Among crystals that contain hafnium: a crystal with a specified longitudinal speed of sound

One candidate at a time, the longitudinal speed of sound of 11 crystals that contain hafnium is calculated with MACE-MPA-0 in MACE until one comes to 6.063 km/s within 0.100 km/s.

The mean nearest-neighbour distance of each candidate, from earlier calculations, is listed below.

```
candidate             mean nearest-neighbour distance (Å)
BaSrHfRuO6 (F-43m)                                   2.20
HfPtSe2S2 (Imm2)                                     2.49
BaSrHf2O6 (Cmmm)                                     2.23
Mg4HfSiO8 (F-43m)                                    1.89
Sr2ZrHfO6 (P4/mmm)                                   2.25
Sr2HfTiO6 (C2/m)                                     2.11
Zr2HfMoS8 (C2/m)                                     2.50
HfSiGe2Sn4O16 (Fmmm)                                 1.95
HfTaWC3 (Imm2)                                       2.23
HfVSe4 (Pc)                                          2.59
Zr2Hf4C3N3 (Cm)                                      2.27
```

For crystals that contain hafnium, earlier data link a larger mean nearest-neighbour distance to a lower longitudinal speed of sound in most cases, and this steers the selection. Candidate one is HfVSe4: 3.207 km/s. That is too low. The next candidate has a smaller mean nearest-neighbour distance: BaSrHfRuO6 (2.20 Å), which gives 6.144 km/s. The search ends with this crystal, which meets the target after two runs.